Finding the strain along [100] under uniaxial stress that gives SnPbTeSe (P4/mmm) a chosen density

For SnPbTeSe (P4/mmm), I searched for the strain along [100] under uniaxial stress that gives a density of 6.921 g/cm³ within 0.006 g/cm³, using calculations with PBE in VASP 6.6.1. Only -1.5, 0, +1.5 and +3 % could be used as settings in my runs.

For a starting point I chose 0 %. This gave 6.959 g/cm³. The value so far was too high. Since stretching a crystal usually lowers its density, I moved to +3 %, which gave 6.879 g/cm³.

The straight line through the two most recent points meets the target at about +1.4 %, so I chose +1.5 % as the nearest possible setting. This gave 6.918 g/cm³. The result is within the tolerance, which ended the search after three runs.

All of the runs from this section are summarised below in the order they were made.

| strain (%) | density (g/cm³) |
|---|---|
| 0 | 6.959 |
| 3 | 6.879 |
| 1.5 | 6.918 |